Problem: at which pressure does the minimum direct gap of BaCaTi2O6 (Pm) reach 2.554 eV, within 0.008 eV? Calculations with r2SCAN in VASP answer this. The geometries come from an earlier relaxation with PBEsol. The set of settings for which results can be obtained is limited to 0, 4, 8 and 12 GPa.

At 4 GPa, the first run yields 2.568 eV.

Too high. To find the direction, a second run follows at 12 GPa, with the result 2.518 eV.

A line through the last two points meets the target at about 6.2 GPa. The run at 8 GPa, the nearest setting, yields 2.529 eV.

The search ends without a match. The neighbouring settings 4 GPa and 8 GPa give results on either side of 2.554 eV, and both lie outside the tolerance. The nearer of the two is 4 GPa (2.568 eV). Linear interpolation places the target at about 5.4 GPa.